Which of 12 crystals that contain hafnium had a mean nearest-neighbour distance of 2.0648 Å, within 0.0200 Å? To find out, we calculated the mean nearest-neighbour distance of one candidate at a time, using r2SCAN in the unnamed plane-wave code.

The mean atomic mass of each candidate was known beforehand and is listed below.

| candidate | structure | mean atomic mass (u) |
|---|---|---|
| Hf3Ru2 | P6_3/m | 148 |
| HfTeS | R3m | 113 |
| CaHf2SnO6 | Amm2 | 61 |
| Hf2Co4SiGe3 | Amm2 | 84 |
| HfZn3AlGa2 | C2/c | 77 |
| HfSn3O8 | P-4m2 | 55 |
| ZrHfTiAlN | Pmma | 72 |
| Hf2Ni3S2 | R-3m | 85 |
| HfTa3C4 | P4/mmm | 96 |
| HfSi2Ge3 | Cm | 75 |
| HfNbGe2 | P4/mmm | 104 |
| HfNbSi | Ima2 | 100 |

We used a trend seen in earlier results for crystals that contain hafnium: those with a higher mean atomic mass mostly had a larger mean nearest-neighbour distance. This guided which candidate we picked.

As the first candidate we took Hf3Ru2. The result was 2.6130 Å. The result was above the target. We therefore picked HfTa3C4, with a lower mean atomic mass of 96 u, and got 2.2361 Å. We drew a straight line through the last two results. It reached the target at a mean atomic mass of about 72 u, so we took ZrHfTiAlN, the closest remaining candidate at 72 u. It gave 2.3194 Å. With ZrHfTiAlN the value went the wrong way, even though the rule of thumb said otherwise. The mean atomic mass was clearly not the only factor. We kept searching. Since the value was too high, the next candidate needed a lower mean atomic mass. We took HfSn3O8 (55 u), which gave 2.0258 Å. From a linear estimate through the last two points, the target lay near a mean atomic mass of 57 u. The nearest candidate left was CaHf2SnO6, with 61 u. Its result was 2.0567 Å. That was close enough, and we had found the crystal we were after.